## The biaxial strain in the (001) plane at which Ba2ZnHgO4 (P4/mmm) reaches a target minimum optical phonon frequency

For Ba2ZnHgO4 (P4/mmm), we search for the biaxial strain in the (001) plane that brings the minimum optical phonon frequency to 40.6 cm⁻¹. A result within 0.7 cm⁻¹ counts as a match. The method is MACE-MPA-0, and the program is MACE. Only the following settings are possible for the runs: -2, -1, 0, +1 and +2 %.

At 0 %, the first run gives 45.5 cm⁻¹.
That is too high. To find out which way to go, we make a second run at −1 %. The result is 48.8 cm⁻¹.
The last step went the wrong way. So the next run is at +1 %, on the other side. It gives 42.1 cm⁻¹.
The direction was right, but the step was too small. A run at +2 %, further along, gives 38.6 cm⁻¹.
The settings +1 % and +2 % are neighbours. The target of 40.6 cm⁻¹ lies between their results. Neither result is within the tolerance. The closest one is +1 %, with 42.1 cm⁻¹. A straight line between the two results reaches the target at about +1.4 %.